# A search of crystals that contain scandium for a given minimum direct gap

Which of 12 crystals that contain scandium has a minimum direct gap of 3.01 eV, within 0.20 eV? The minimum direct gap is calculated with r2SCANh in VASP, one candidate at a time. Before these calculations, the structures had been relaxed with PBEsol. Each candidate's mean atomic mass is already available. The table shows it:

\begin{tabular}{lrr}
\hline
candidate & structure & mean atomic mass (u) \\
\hline
Sc3Al2N5 & R-3m & 26 \\
ScAl2N3 & P3m1 & 23 \\
ScTaO4 & P2/c & 48 \\
ScGaB2N4 & P-42m & 24 \\
Sc3Al2InN6 & P31m & 32 \\
RbScSe2 & R-3m & 72 \\
ScInN2 & P-4m2 & 47 \\
ScAl2GaN4 & P-42m & 28 \\
ScCuTeS & Pmm2 & 67 \\
MgScTe2I & I-4m2 & 90 \\
YScAlN3 & P3m1 & 34 \\
LiScTeS & Pmm2 & 53 \\
\hline
\end{tabular}

We rely on a trend seen in crystals that contain scandium. There, the minimum direct gap is mostly smaller when the mean atomic mass is higher. The trend applies only to crystals that contain scandium.

1. We start with MgScTe2I, which gives 1.78 eV.
2. Too low. Next comes RbScSe2, whose mean atomic mass is lower at 72 u. Its result is 3.08 eV.

The result matches the target within the tolerance. The search ends with this crystal after two runs.